Task: among 11 crystals that contain zinc, find one whose Debye temperature is 602 K, within 10 K. The Debye temperature comes from rigid-ion Morse calculations in LAMMPS, done one at a time. The mean atomic mass is already known for every candidate:

```
candidate            mean atomic mass (u)
MgZnSn2O6 (Pmc2_1)                   42.3
MgZnSiO4 (C2/m)                      26.0
CaZnSn2O6 (R3)                       43.9
ZrZnO3 (R-3)                         40.9
Zn2SiSnO6 (R-3)                      37.4
Mg2ZnSiO5 (Cmme)                     24.7
MgZnSi2O6 (Cm)                       24.2
Ti2ZnNiO6 (R3)                       31.6
ZnO (wurtzite)                       40.7
Mg4Zn3O7 (Cm)                        29.0
Mg2Zn2SiSnO8 (Imm2)                  32.4
```

Among crystals that contain zinc, a higher mean atomic mass mostly goes with a lower Debye temperature, according to earlier results. The search uses this as a guide.

The first candidate is ZrZnO3. Its Debye temperature comes out as 424 K. The result is below the target. A crystal with a lower mean atomic mass is next, Mg4Zn3O7 at 29.0 u, and it gives 711 K. A straight line through the last two results puts the target at a mean atomic mass of about 33.5 u. Of the remaining candidates, Mg2Zn2SiSnO8 comes nearest, with 32.4 u, and gives 489 K. A linear estimate through the last two points gives a mean atomic mass of about 30.7 u. The nearest candidate still untried is Ti2ZnNiO6, at 31.6 u, and it gives 600 K. That settles it: this is the crystal that was looked for.